Notes on share of Bi replaced by Sb and the target electron affinity of Bi2Se3 (single layer)

Goal for Bi2Se3 (single layer): find the share of Bi replaced by Sb that gives an electron affinity of 5.128 eV, to within 0.009 eV. Runs are done in GPAW at the PBEsol level. The available settings are 0, 16.7, 66.7, 83.3 and 100 %, and no others can be run.

Starting at 16.7 %, the calculation gives 5.061 eV.

Too low so far, and one run does not show which way to go. A second run at 66.7 % gives 4.971 eV.

Since the value moved away from the target, 0 % on the opposite side is tried: 5.123 eV.

This meets the target of 5.128 eV. Search ends.